Goal: find the pressure at which Pd4S5F3 (Imm2) has a density of 5.86 g/cm³, within 0.05 g/cm³. We use CHGNet 0.3.0 calculations in the chgnet package. Values are available at 0, 3, 6, 9 and 12 GPa. Other settings have no entries.

We start at 0 GPa. This gives 4.71 g/cm³. The value so far is too low. Since pressure raises the density, the next run uses 3 GPa. It gives 5.34 g/cm³. A straight line through the last two runs reaches the target at about 5.5 GPa. The nearest available setting is 6 GPa. It gives 5.53 g/cm³. A linear estimate from the last two runs gives about 11.2 GPa. We run at the nearest setting, 12 GPa, and get 5.85 g/cm³. The result is within the tolerance, so no further run is needed.